We want the pressure at which Li2InSn (Heusler) has a lattice parameter a of 6.49 Å, to within 0.01 Å. To find it we run PBEsol in VASP at several settings. The setup allows runs at 0, 2, 4, 6 and 8 GPa and at nothing in between.

Starting point: 0 GPa, which gives 6.73 Å. The current result is too high. It helps to recall that pressure usually shortens the lattice parameters. Following that, we moved to 4 GPa, with a result of 6.54 Å. Since the last step fell short, the next setting is 8 GPa, beyond it. It yields 6.41 Å. A linear estimate from the last two runs points to about 5.5 GPa. We run at the closest available setting, 6 GPa, and get 6.47 Å. We stop here with no setting that works. The results for 4 GPa and 6 GPa lie on either side of 6.49 Å, and these two settings are next to each other, so there is nothing in between to try. Neither is within the tolerance. The closest is 6 GPa, giving 6.47 Å, and a straight line between the two results crosses the target at about 5.4 GPa.